Among 13 crystals that contain arsenic, we look for one with a Young's modulus of 70.7 GPa within 3.0 GPa. SevenNet-l3i5 calculations in SevenNet handle one candidate after the other. The following table lists the volume per atom for each candidate, taken from earlier calculations.

| candidate | structure | volume per atom (Å³) |
|---|---|---|
| In4AsP2N | R3m | 24.24 |
| Al4As3P | Amm2 | 22.72 |
| BaYAs | I4/mmm | 29.26 |
| GaIn5Sb2As3P | Cm | 30.15 |
| Mo3As2P | R32 | 15.88 |
| FeOsSb3As | Pm | 19.61 |
| Ga6As5P | P3m1 | 23.22 |
| MgSnAs2 | R3m | 28.55 |
| MgBeSi2As4 | I-4 | 21.64 |
| GaIn4As4P | R3m | 27.82 |
| BiSb5As6 | Cm | 28.30 |
| AlGa2As3 | P3m1 | 23.78 |
| BaPd2AsP | P4mm | 22.43 |

This trend holds for crystals that contain arsenic in earlier results: as the volume per atom gets larger, the Young's modulus mostly gets lower. It guides which candidate comes next.

The first candidate is MgSnAs2, with a Young's modulus of 36.4 GPa. The result falls short of the target. We pick In4AsP2N, with a smaller volume per atom of 24.24 Å³, and obtain 71.8 GPa. That matches the target of 70.7 GPa within the tolerance, and the search ends after two runs.